**Finding the share of Si replaced by Ge at which Si2N2O (Cmc2_1) reaches a chosen density**

Calculations with PBE in CP2K are used to find out which share of Si replaced by Ge brings the density of Si2N2O (Cmc2_1) to 4.02 g/cm³, to within 0.08 g/cm³. No settings other than 0, 25, 75 and 100 % can be used in the calculations.

Starting at 25 %, the calculated value is 3.22 g/cm³. This is lower than the target. To see which direction helps, a second run is made at 0 %, with a result of 2.74 g/cm³. The last two results suggest, using a straight line, that the target lies at about 67 %. The run at 75 %, the nearest available setting, gives 4.03 g/cm³. Since this lies within the tolerance, no further runs are needed.

For reference, the runs described so far are summarised below in the order in which they were done.

| share replaced (%) | density (g/cm³) |
|---|---|
| 25 | 3.22 |
| 0 | 2.74 |
| 75 | 4.03 |